# Finding the thickness of a film with (10-10) faces that gives MoN (P6_3/mmc) a chosen work function

At which thickness of a film with (10-10) faces does MoN (P6_3/mmc) have a work function of 4.44 eV, within 0.02 eV? Calculations with PBE in SIESTA provide the answer. These calculations start from structures relaxed with PBEsol, not with the method used for the properties themselves. The calculations can only be run at the following settings: 4.9, 7.4, 9.8 and 12.3 Å.

At 12.3 Å, the starting point, the result is 4.53 eV. Since the first run, made at the end of the range, gave a value that was too high, every setting that could lower it lies on the same side. We take 9.8 Å next and find 4.49 eV. The direction is right, but the target has not been reached. The next run, at 4.9 Å, yields 4.22 eV. The runs at 4.9 Å and 9.8 Å fall on either side of the target, so we try 7.4 Å between them. This yields 4.45 eV. This agrees with the target within the tolerance, which concludes the search.